## Which pressure gives CuScO2 (P6_3/mmc) the wanted density

We look for the pressure that brings the density of CuScO2 (P6_3/mmc) to 4.65 g/cm³ (tolerance 0.01 g/cm³), calculating with PBEsol in the unnamed code. Runs are only possible at the settings -1, 0, 0.9 and 4.5 GPa.

The first run, at -1 GPa, gives 4.62 g/cm³. So far the result is too low. It is known that pressure raises the density, so 0.9 GPa is the next setting to try. It gives 4.68 g/cm³.

A linear estimate from the last two points puts the target near -0.05 GPa. We run at 0 GPa, the closest setting, and get 4.65 g/cm³. This is within the tolerance, so the search ends.